The task is to find which of 11 crystals of 5 elements has a band gap of 0.526 eV, within 0.100 eV. The band gap is calculated one candidate at a time with LDA in GPAW 26.7.0. Before these calculations, the structures were relaxed with PBE, which is a different method from the one used for the values here. The table below gives the mean atomic mass of each candidate, which was known in advance.

```
candidate     structure  mean atomic mass (u)
Ga5InSb3As2P         Cm                  84.1
Al2Ga2Sb2AsP         Pm                  67.9
TaNbAl2N4O2          P1                  41.6
BaNaTiBiO6        F-43m                  51.3
TiSi2GeN4O2          P1                  26.5
Ga2Sb4As4PN        C222                  80.9
YScTaNbO8            C2                  44.6
HfSiGe3SnN8          Pm                  46.8
Ga2In4As4PN        C222                  78.6
GaIn5SbAs4P          Pm                  91.4
NaH6SO6F             R3                  11.7
```

The choice is guided by earlier results for crystals of 5 elements: in those, a higher mean atomic mass mostly came with a smaller band gap. For the first run I took Ga2Sb4As4PN, and the result is 0.000 eV. The value is too low. Going to a lower mean atomic mass leads to Al2Ga2Sb2AsP at 67.9 u, which gives 0.000 eV. That is too low, so the next candidate should have a lower mean atomic mass: BaNaTiBiO6, with a mean atomic mass of 51.3 u. It gives 0.516 eV. That is close enough to 0.526 eV, so the search stops with this crystal.